The task is to pick from 12 films with (001) faces the one whose electron affinity comes within 0.200 eV of 3.485 eV. Calculations with r2SCAN in VASP are run for one candidate at a time.

The band gap of every candidate is already known from earlier calculations, and the values are collected in the following table.

\begin{tabular}{lrrr}
\hline
candidate & crystal structure & film & band gap (eV) \\
\hline
BeO(001) & P4\_2/mnm & 13.4 Å & 6.24 \\
Al4GeO8(001) & C2/m & 22.7 Å & 2.82 \\
ThGeO4(001) & I4\_1/a & 11.5 Å & 4.50 \\
KHgSe(001) & C2/m & 21.7 Å & 1.01 \\
SiGe2(001) & C2/c & 9.7 Å, H-capped & 1.23 \\
GeO2(001) & P4\_12\_12 & 7.2 Å & 2.79 \\
LiNbO3(001) & C2/c & 9.8 Å & 3.22 \\
TiO2(001) & Pnma & 18.1 Å & 3.04 \\
BaCeO3(001) & Pnma & 12.4 Å & 2.30 \\
ScTaO4(001) & P2\_1 & 10.3 Å & 3.71 \\
MgHf2O5(001) & Cmcm & 10.4 Å & 4.17 \\
Ga2O3(001) & C2/m & 11.3 Å & 1.74 \\
\hline
\end{tabular}

Earlier results for films with (001) faces show that band gap and electron affinity mostly move in opposite directions, so that a larger band gap tends to go with a smaller value of electron affinity. We use this to guide the choice among the candidates.

The first candidate is TiO2(001), and its electron affinity comes out as 3.849 eV.

The value lies above the target, so the next candidate should have a larger band gap. We take ScTaO4(001), with 3.71 eV, and obtain 0.957 eV.

A straight line through the last two results puts the target at a band gap of about 3.12 eV. Of the candidates left, LiNbO3(001) comes nearest with 3.22 eV, and it gives 3.296 eV.

This crystal is therefore the one we were looking for.